## Picking one of the crystals of space group Fm-3m by its Debye temperature

The question here is which of 14 crystals of space group Fm-3m has a Debye temperature of 164.33 K, within 10.00 K. The Debye temperature is calculated with PBEsol in GPAW, one candidate at a time.

The table below lists the mean nearest-neighbour distance for each candidate, taken from earlier calculations.

```
candidate,mean nearest-neighbour distance (Å)
Ba2ZnWO6,2.1347
Y6GaInC2,2.6166
Li8I7Cl,2.8688
Cs2NaInF6,2.3266
SrTi2PbO6,2.1178
In2SnF6,2.2157
Cs2AgAsBr6,2.8953
Cs2NaScCl6,2.7388
Cs2NiF6,2.0951
K2NaAlF6,2.0792
Cs2TeCl6,2.7934
Ba3Sr,4.1871
BaCa3,3.8536
SrLi3,3.3734
```

For crystals of space group Fm-3m, earlier results suggest that the mean nearest-neighbour distance and the Debye temperature mostly move in opposite directions: a larger mean nearest-neighbour distance tends to mean a lower Debye temperature. I chose the candidates with this in mind.

The first candidate was SrLi3, with a Debye temperature of 107.66 K.

Since the result is below the target, I moved to a smaller mean nearest-neighbour distance and took Cs2AgAsBr6 (2.8953 Å), which gave 165.94 K.

That matches the target of 164.33 K within the tolerance, so this is the crystal I was looking for. It took two runs to find it.